**A crystal with a chosen volume per atom among crystals with the cubic perovskite structure that contain oxygen**

Among 9 crystals with the cubic perovskite structure that contain oxygen, we look for one with a volume per atom of 13.1 Å³, within 0.1 Å³. Each candidate is calculated in turn with BLYP in SIESTA 5.4.2. Each candidate's mean atomic mass is already available, as listed here.

| candidate | mean atomic mass (u) |
|---|---|
| CaHfO3 | 53.3 |
| NaNbO3 | 32.8 |
| KTaO3 | 53.6 |
| NaTaO3 | 50.4 |
| HfPbO3 | 86.7 |
| TaAgO3 | 67.4 |
| AgNbO3 | 49.8 |
| PbZrO3 | 69.3 |
| SrHfO3 | 62.8 |

Earlier results for crystals with the cubic perovskite structure that contain oxygen show that those with a higher mean atomic mass mostly have a larger volume per atom. This guides the choice among the candidates.

1. First comes SrHfO3, whose volume per atom is 14.6 Å³.
2. The result is above the target. We turn to NaNbO3, whose mean atomic mass is lower at 32.8 u, and obtain 12.9 Å³.
3. The result is below the target. We turn to AgNbO3, whose mean atomic mass is higher at 49.8 u, and obtain 13.1 Å³.

That settles the search: this crystal is the one wanted.